The transverse strain of Cu2SiS3 (Cmc2_1) is to be brought to 0.6 %, within 0.1 %, by varying the strain along [100] under uniaxial stress. Each run is a SevenNet-l3i5 calculation in SevenNet 0.13.0. Only the settings -2, -1, +1 and +2 % are available for runs.

The search starts at +1 %, which gives −0.3 %. So far the value is too low, and a crystal that is stretched in one direction usually shrinks across it. Hence the next run uses −1 %. Result: 0.3 %. By a straight line through the last two points, the target lies at about −2.0 %. −2 % is nearest and gives 0.6 %. The target 0.6 % is met within the tolerance, and the search ends.